## Search among crystals that contain cobalt for a target volume per atom

Goal: find among 11 crystals that contain cobalt a crystal whose volume per atom is 11.27 Å³, within 0.20 Å³. Each candidate was calculated separately with PBEsol in VASP 6.6.1.

The table below gives the known mean atomic mass of each candidate.

| candidate | structure | mean atomic mass (u) |
|---|---|---|
| CoPt2RuSi8 | P4mm | 64.6 |
| AlCoPt2 | R3m | 119.0 |
| Zn4CoCu2Au | Pmmm | 80.6 |
| CoNi6 | C2/m | 58.7 |
| Al3CoNiRu | P3m1 | 49.9 |
| FeCoBi2O6 | R3 | 62.9 |
| MnFe3Co4 | Cm | 57.3 |
| TaVCo6 | Cmme | 73.2 |
| MnFe2Co2Ni7 | Amm2 | 57.9 |
| Zr2Ti2CoPt | C2/m | 88.7 |
| ErCoAgB2 | I-4m2 | 71.1 |

Among crystals that contain cobalt, a higher mean atomic mass had mostly gone with a larger volume per atom in earlier results, and we chose candidates accordingly.

A first calculation for CoPt2RuSi8 gave 14.72 Å³. The value was above the target. We moved to a lower mean atomic mass and took MnFe3Co4 (57.3 u), which gave 10.94 Å³. Following a straight line through the last two points, we aimed for a mean atomic mass of about 57.9 u. The nearest remaining crystal, MnFe2Co2Ni7 at 57.9 u, gave 10.64 Å³. This went the wrong way for MnFe2Co2Ni7, contrary to the rule of thumb. Clearly the mean atomic mass did not account for everything, and the search continued. Since the result was too low, we chose FeCoBi2O6, with a higher mean atomic mass (62.9 u). Its result was 11.40 Å³. The result was within the tolerance, and the search ended with this crystal.